At what biaxial strain in the (0001) plane does the band gap of BaSrTi2O6 (R3m) reach 2.14 eV, to within 0.01 eV? Calculations with PBE in CP2K answer the question. The choice is limited, as the calculations can be carried out only at -3, -2, -1 and 0 %.

We begin at 0 %, which yields 2.35 eV. The search began at an extreme setting, and the result came out too high. That leaves settings on one side only. Trying -2 % next gives 2.22 eV.

Drawing a straight line through the two most recent results puts the target near -3.2 %. We run at -3 %, the closest setting on offer, and get 2.14 eV. Close enough to the target of 2.14 eV, that result ends the search.